# Antimony-doped crystals that contain sulfur: search by substitution energy

Which of 9 antimony-doped crystals that contain sulfur has a substitution energy of 0.99 eV, within 0.06 eV? We calculate the substitution energy one candidate at a time with PBE in GPAW 26.7.0. We start from the change in volume per atom of each candidate, which earlier calculations provide. These values appear in the table below.

```json
[
  {"candidate": "TaCu3S4", "crystal structure": "P-43m", "defect": "Sb-doped, cell of 32 atoms", "change in volume (%)": 1.419},
  {"candidate": "Sr2SeS", "crystal structure": "P4/mmm", "defect": "Sb-doped, cell of 32 atoms", "change in volume (%)": 1.679},
  {"candidate": "SnSeS", "crystal structure": "C2", "defect": "Sb-doped, cell of 24 atoms", "change in volume (%)": 0.467},
  {"candidate": "Cd2HgS3", "crystal structure": "Imm2", "defect": "Sb-doped, cell of 30 atoms", "change in volume (%)": 2.111},
  {"candidate": "CdS", "crystal structure": "NiAs type", "defect": "Sb-doped, cell of 36 atoms", "change in volume (%)": 1.357},
  {"candidate": "CdSO4", "crystal structure": "Pmn2_1", "defect": "Sb-doped, cell of 24 atoms", "change in volume (%)": 5.998},
  {"candidate": "Cs2Na2TeS", "crystal structure": "P4mm", "defect": "Sb-doped, cell of 24 atoms", "change in volume (%)": 4.627},
  {"candidate": "Sn4SeS7", "crystal structure": "R3m", "defect": "Sb-doped, cell of 24 atoms", "change in volume (%)": 0.395},
  {"candidate": "AlInS3", "crystal structure": "R3c", "defect": "Sb-doped, cell of 30 atoms", "change in volume (%)": 4.349}
]
```

The choice of candidates follows earlier results for antimony-doped crystals that contain sulfur, in which those with a larger change in volume per atom mostly show a higher substitution energy.

We start with Sb-doped Cd2HgS3, which gives 2.00 eV. Since the value is too high, we try Sb-doped Sn4SeS7, which has a smaller change in volume per atom (0.395 %). It gives 0.97 eV. That makes this crystal the one we want, and we stop here.